The question is which pressure gives NiCu3 (Cmmm) a volume per atom of 10.758 Å³, within a tolerance of 0.010 Å³. Each step is a calculation with AM05, carried out in SIESTA. Runs are available at 0, 1.5, 3, 4.5 and 6 GPa and at no other settings.

The first run, at 0 GPa, gives 10.988 Å³.

So far the result is too high. Physics offers a guide here: pressure lowers the volume per atom. Following that hint, the next run uses 1.5 GPa and yields 10.902 Å³.

A straight line through the last two runs reaches the target at about 4.0 GPa. The nearest available setting is 4.5 GPa, which gives 10.757 Å³.

This result is close enough to the target of 10.758 Å³, and the search stops.